Goal: the share of Mg replaced by Cd at which MgZnS2 (P3m1) has a lattice parameter c of 6.43 Å, within 0.01 Å. Calculations with PBEsol in VASP. Only 0, 33.3, 66.7 and 100 % are available as settings.

Beginning at 100 %: 6.53 Å.

Since the first run already sat at an end of the range and came out too high, the search can only move the other way. 33.3 % gives 6.43 Å.

This lies within tolerance. No further runs are needed.